**Screening crystals that contain zirconium for a target band gap**

To find a crystal among 9 crystals that contain zirconium whose band gap equals 0.82 eV within 0.10 eV, we calculated the band gap candidate by candidate using r2SCAN+rVV10 in the unnamed code.

Earlier calculations provide the volume per atom for each candidate, and these values are collected in the following table.

| candidate | structure | volume per atom (Å³) |
|---|---|---|
| Zr2Pb3O7 | I4/mmm | 15.01 |
| ZrHf2Se5S | P3m1 | 24.86 |
| Li2ZrWO6 | P4/m | 11.57 |
| ZrTi3Ni4Ge4 | P-43m | 15.18 |
| ZrTiS4 | P4/nbm | 19.56 |
| Ba2ZrTiO6 | P4mm | 13.81 |
| Sr2ZrPbO6 | Amm2 | 14.60 |
| Ba4SrZr5O15 | Cmmm | 14.63 |
| Zr2SiSnO8 | Cmm2 | 11.22 |

Earlier results for crystals that contain zirconium show that those with a larger volume per atom mostly have a smaller band gap, and this trend guided the choice among the candidates.

The first candidate, Ba2ZrTiO6, gives a band gap of 2.86 eV. As the value lies above the target, the search continued with ZrTiS4, which has a larger volume per atom of 19.56 Å³ and gives 0.53 eV. As the value lies below the target, the search continued with ZrTi3Ni4Ge4, which has a smaller volume per atom of 15.18 Å³ and gives 0.76 eV. Its value matches the target of 0.82 eV within the tolerance, so this is the crystal that was sought.